The question was at which pressure the band gap of HgSiO3 (C2/m) would reach 1.662 eV, within 0.006 eV, and we answered it with mBJ calculations in VASP. The structures we used had already been relaxed with PBE, a different method from the one used here. Only the settings 0, 2, 4 and 6 GPa are admissible for the calculations.

Our first try was at 0 GPa, which came out at 1.580 eV. That first run, at the outermost setting, gave a value that was too low. Nothing lay past it, so we went the other way to 4 GPa, and the result was 1.659 eV. That landed within the tolerance, which ended the search.